# Cd5Te2SeS2 (R3m): setting the volume per atom by strain along [0001] under uniaxial stress

At what strain along [0001] under uniaxial stress does the volume per atom of Cd5Te2SeS2 (R3m) reach 29.739 Å³, within 0.010 Å³? Calculations with r2SCAN in the unnamed code answer this. For this search, the available settings are -2.25, -1.5, -0.75 and 0 %. Values in between cannot be calculated.

At -2.25 %, the first run gives 29.568 Å³. Our value is too low. Because stretching a crystal usually gives it more volume, the search moves toward -0.75 %. That run gives 29.743 Å³. That is close enough to 29.739 Å³. The search stops after two runs. Between the runs, an interpolation puts exactly 29.739 Å³ at about -0.784 %.